Problem: at which strain along [001] under uniaxial stress does the minimum direct gap of SiGeO4 (P-42_1m) reach 4.062 eV, to within 0.010 eV? This is answered by calculations with LAK in VASP. The runs are restricted to 0, +0.5, +1 and +1.5 %, and no other settings are available.

Run 1 at 0 %: 4.155 eV. The first run, at the outermost setting, gave a value that is too high. With that, the search can only move in one direction. Next comes +0.5 %, with a result of 4.094 eV.

Continuing in the same direction, at +1 % the result is 4.029 eV. The search ends without a match. Settings +0.5 % and +1 % sit next to each other and bracket 4.062 eV, but both miss the tolerance. Of the two, +0.5 % comes closest with 4.094 eV. Interpolating linearly gives an estimate of about +0.75 % for the target.